Goal: find, among 13 crystals of two elements, a crystal whose elastic constant C11 is 291.55 GPa within 10.00 GPa. Calculations use WC in SIESTA, one candidate at a time. Earlier calculations already give the mean nearest-neighbour distance of every candidate, listed below.

| candidate | structure | mean nearest-neighbour distance (Å) |
|---|---|---|
| LuMg2 | P6_3/mmc | 3.2263 |
| CuPd | CsCl type | 2.5636 |
| NbC | rock salt | 2.2323 |
| Cd2Rh | P4/mmm | 2.7135 |
| MgO | rock salt | 2.1220 |
| Mg2Ge | antifluorite | 2.7675 |
| NiO | R-3m | 2.0669 |
| FeAu3 | Cu3Au type | 2.8399 |
| HfO2 | P4_2/mnm | 2.0790 |
| HfC | zinc blende | 2.1656 |
| MgZr | CsCl type | 3.0235 |
| VH2 | fluorite | 1.8079 |
| Zn2Ge | antifluorite | 2.5739 |

Earlier results for crystals of two elements show that those with a larger mean nearest-neighbour distance mostly have a lower elastic constant C11. This guides the choice among the candidates.

HfC is calculated first and gives 175.33 GPa. The result lies below the target, so the search moves to a smaller mean nearest-neighbour distance. VH2, at 1.8079 Å, gives 317.58 GPa. With the value too high, NiO comes next for its larger mean nearest-neighbour distance of 2.0669 Å, and it gives 343.63 GPa. Against expectation, NiO lands further from the target. Clearly mean nearest-neighbour distance is not the only factor, and the search continues. With the value too high, MgO comes next for its larger mean nearest-neighbour distance of 2.1220 Å, and it gives 288.38 GPa. Close enough to 291.55 GPa. This crystal is the one, found after four runs.